Screening crystals of space group Amm2 for a prescribed formation energy

Which of the 10 crystals of space group Amm2 has a formation energy of -0.680 eV/atom? A result within 0.100 eV/atom is accepted, and the formation energy is obtained for each candidate separately from PBEsol calculations in the unnamed code. For all candidates, the mean atomic mass is known in advance. The values are as follows.

```
candidate    mean atomic mass (u)
Hf3Ge3N4O6                   56.6
ScBi3Se2O4                   89.4
Ba2ZrTiO6                    51.0
V6BC3                        35.2
Ta5Nb3N8                     81.0
Ba3ZrTi2O9                   49.5
ScZrAg5Hg                   109.5
Li12Ga4SO11                  20.4
AgAu2Pt3                    181.2
KLaHf2O6                     63.1
```

Among crystals of space group Amm2, a higher mean atomic mass has mostly been found to go with a higher formation energy. The choice of candidates is guided accordingly. The search is begun with Ba3ZrTi2O9, for which -3.267 eV/atom is obtained. A value below the target calls for a crystal with a higher mean atomic mass. The choice falls on ScZrAg5Hg (109.5 u), which yields -0.144 eV/atom. A straight line through the last two results puts the target at a mean atomic mass of about 99.2 u. Of the remaining candidates, ScBi3Se2O4 comes nearest (89.4 u), and it gives -1.482 eV/atom. On the basis of the results obtained and the rule used to guide the search, the required crystal is expected to have a mean atomic mass between 89.4 u and 109.5 u. None of the candidates not yet calculated falls within this interval. The closest value found is that of ScZrAg5Hg, -0.144 eV/atom, and the search is therefore ended after three runs.